To determine which of 12 crystals that contain tin has a volume per atom of 19.1 Å³ (tolerance 0.5 Å³), successive SevenNet-l3i5 calculations were performed in SevenNet, one candidate at a time. The mean atomic mass, which is already known for every candidate, is listed below.

\begin{tabular}{lrr}
\hline
candidate & structure & mean atomic mass (u) \\
\hline
Si4GeSnC2 & Pm & 41.0 \\
MgSnN2 & P3m1 & 42.8 \\
LiRuSn4 & I4/mcm & 97.1 \\
Sc3SnC & Pm-3m & 53.1 \\
Si9Sn7 & R3m & 67.7 \\
Ta3Nb3HgSn & R3 & 142.6 \\
SiGe2Sn3N8 & Pm & 45.8 \\
Pt3Sn & Cu3Au type & 176.0 \\
Sr2TiSnO6 & Fm-3m & 43.8 \\
Mg4SiSnO8 & P3m1 & 26.6 \\
Sn2Pb2TeSe2S & P4/mmm & 121.2 \\
TiTaSnC & P3m1 & 89.9 \\
\hline
\end{tabular}

The selection relied on a trend seen in earlier results for crystals that contain tin, in which a higher mean atomic mass usually accompanies a larger volume per atom.

1. The first candidate, Sn2Pb2TeSe2S, gave a volume per atom of 29.6 Å³.
2. Since the value was too high, Si4GeSnC2 was calculated next, its mean atomic mass of 41.0 u being lower. The result was 16.5 Å³.
3. A straight line through the last two results places the target at a mean atomic mass of about 56.9 u. Of the remaining candidates, Sc3SnC (53.1 u) comes closest, and it gave 18.7 Å³.

As the value lies within the tolerance, this is the crystal sought, found after three runs.